Target for this search: a volume per atom of 25.8 Å³ for In6Se7 (P2_1/m), within 0.1 Å³, set by choosing the pressure. The runs are done with r2SCAN in VASP 6.6.1. Runs are possible only at the following settings: 0, 1, 2 and 3 GPa.

A first run at 2 GPa comes out at 25.2 Å³. The value so far is too low. Because pressure lowers the volume per atom, the next run uses 1 GPa, which gives 25.8 Å³. Here the result falls within the tolerance around the target 25.8 Å³, and the search ends.